## A crystal with a given longitudinal speed of sound among crystals that contain germanium

Which of 16 crystals that contain germanium has a longitudinal speed of sound of 5.6 km/s, within 0.1 km/s? The longitudinal speed of sound is calculated with MACE-MPA-0 in MACE, one candidate at a time.

Previous calculations supply the volume per atom for all candidates. They are collected in the following table.

```
candidate	structure	volume per atom (Å³)
Ge2Sn2Pb3C3	P3m1	22.153
ZnIn2GeO6	P-6m2	12.502
Ge3Sn3N8	P-6	14.698
SiGe9	R3m	23.031
Ni2PdPtSi3Ge	Pm	13.893
GeSnSeS	P4/mmm	24.005
Sc2ZnGeO6	P-6m2	11.714
Ti2NbSi4Ge2	C222	14.782
MnCd2Re5Ge4	Cmmm	18.035
CdCuGeO4	Pmc2_1	11.535
Si5Ge4C	Imm2	19.213
Mg2ZnGeO4	P2/m	10.873
In2Fe9GeC3	P-3m1	11.421
V2Ni6Si3Ge	P3m1	11.754
Si4GePbN8	Pm	12.005
Ge3Te2S	I4/mmm	24.809
```

Earlier results for crystals that contain germanium show that those with a larger volume per atom mostly have a lower longitudinal speed of sound. This guides the choice of the next candidate. The calculation for In2Fe9GeC3, the first candidate, gives 6.5 km/s. This is too high, so the next candidate has a larger volume per atom: Ge3Sn3N8, at 14.698 Å³. It gives 5.8 km/s. From a straight line through the two latest results, the target lies at a volume per atom of roughly 15.634 Å³. We take Ti2NbSi4Ge2, with 14.782 Å³, and obtain 7.7 km/s. For Ti2NbSi4Ge2, the result lies further from the target than before. This shows that the volume per atom does not determine everything. With the last result too high, GeSnSeS is chosen next for its larger volume per atom of 24.005 Å³. Its calculation gives 4.2 km/s. A straight line through the last two results puts the target at a volume per atom of about 20.316 Å³. Of the remaining candidates, Si5Ge4C comes nearest, at 19.213 Å³, and gives 5.5 km/s. This is the crystal sought. It was found after five runs.